This search looks for the biaxial strain in the (001) plane giving TiAlCoAg (P4mm) a density of 7.249 g/cm³, with a tolerance of 0.007 g/cm³. Each run is a PBEsol calculation in Quantum ESPRESSO 7.5. The set-up allows -3.6, -2.4, -1.2 and 0 % only, so any answer has to come from one of these.

A first calculation at 0 % comes out at 7.159 g/cm³. Current result too low. Physically, stretching a crystal usually lowers its density. That points towards -1.2 %, which returns 7.195 g/cm³. The last step went the right way but not far enough, so the next run is at -3.6 %, further on. It gives 7.296 g/cm³. Drawing a straight line through the last two points puts the target near -2.5 %. We run the nearest available setting, -2.4 %, and get 7.247 g/cm³. This meets the target of 7.249 g/cm³ to within the tolerance, and the search ends.